The question considered here is which strain along [001] under uniaxial stress gives BaSrZrTiO6 (Pmm2) a minimum direct gap of 3.007 eV, to within 0.006 eV. It is answered with LAK calculations carried out in VASP. Prior to these calculations, all structures were relaxed with PBEsol. The set of settings at which calculations were possible is limited to -2.4, -1.6, -0.8 and 0 %.

At 0 %, the initial run yields 3.096 eV. A value that is too high at an extreme setting leaves only one direction open. Accordingly, -1.6 % was examined next, and it gave 3.011 eV. This lies within the tolerance around the target of 3.007 eV, and the search ends after two runs.